We looked for the strain along [100] under uniaxial stress at which CoIrSi2 (P2_1) has a transverse strain of 0.5 %, to within 0.1 %, using PET-OMat-S in UPET 0.3.1. Runs were only possible at -2, -1, +1 and +2 %.

The first run, at +1 %, gave -0.4 %.

Because a crystal that is stretched in one direction usually shrinks across it and the last result was too low, the next setting followed directly: -2 %. Its run gave 0.8 %.

Drawing a straight line through the last two results put the target near -1.2 %. The closest setting we could use was -1 %. It gave 0.4 %.

With that, the target was met and the search was closed.